Finding the biaxial strain in its plane that gives VCrCl6 (single layer) the wanted mean nearest-neighbour distance

At which biaxial strain in its plane does the mean nearest-neighbour distance of VCrCl6 (single layer) come to 2.381 Å, within 0.003 Å? We answer this with CHGNet 0.3.0 calculations in the chgnet package. The workflow supports runs at 0, +0.75, +1.5 and +3 % and at no other settings.

To begin with, we calculate at 0 % and get 2.366 Å. With the value too low at this point, the physics helps: stretching a crystal usually moves its atoms apart. Following that, the next setting is +0.75 %, which gave 2.369 Å. Drawing a straight line through the last two results puts the target at about +3.75 %. We run at +3 %, the closest setting available, and get 2.386 Å. Since the target falls between the runs at +0.75 % and +3 %, the next run is at +1.5 %, in between. That gives 2.373 Å. The search ends without a match. Results for +1.5 % and +3 %, two neighbouring settings, fall on either side of 2.381 Å, and neither is close enough. The nearest is +3 %, which gave 2.386 Å. Interpolating linearly between them gives about +2.42 % for the target.